The task is to find, among 9 crystals of four elements, a crystal with a minimum direct gap of 0.21 eV. The tolerance is 0.05 eV. The calculations use PBE+D3 in GPAW 26.7.0, one candidate at a time. Before these calculations, the structures were relaxed with another method. That method was LDA.

The mean atomic mass of all candidates is already available. It is listed below.

\begin{tabular}{lr}
\hline
candidate & mean atomic mass (u) \\
\hline
In2Au2Se3S (C2) & 112 \\
AlGaIn2O6 (Cm) & 42 \\
Be2Cd2SeS3 (Pmm2) & 52 \\
Mg2Cd2SeS3 (Pmm2) & 56 \\
ZnCdTeSe (Pmm2) & 96 \\
Zn2Cd2SeS3 (Pmm2) & 66 \\
Li2In2Se3S (C2) & 64 \\
InAgAsI (R3m) & 106 \\
BeCdTeSe (Pmm2) & 82 \\
\hline
\end{tabular}

Earlier results for crystals of four elements help here. In them, mean atomic mass and minimum direct gap mostly move in opposite directions. The choice of candidate follows from this.

The first crystal tried is Be2Cd2SeS3. The result is 1.63 eV. Since the result is too high, the next candidate has a higher mean atomic mass. It is InAgAsI, whose mean atomic mass is 106 u. The calculation gives 0.19 eV. This is within the tolerance of the target. This crystal is the one we were looking for.